**Finding the strain along [100] under uniaxial stress that gives Be2Ge2Pb (P4/nmm) a chosen volume per atom**

We want to find the strain along [100] under uniaxial stress at which Be2Ge2Pb (P4/nmm) has a volume per atom of 16.339 Å³, within 0.009 Å³. To find it, we use calculations with LDA, carried out in VASP 6.6.1. Calculations are available only at the following settings: 0, +1.5, +3 and +4.5 %.

We start at 0 % and obtain 16.240 Å³. The value so far is too low. Since stretching a crystal usually gives it more volume, the next setting should lie on the side this indicates, so we try +1.5 %. It gives 16.305 Å³. The direction was right, but the step was too small. A run further on, at +3 %, gives 16.341 Å³. The result lies within the tolerance, so no further runs are needed. By interpolation between the runs, we can estimate that exactly 16.339 Å³ is reached at about +2.92 %.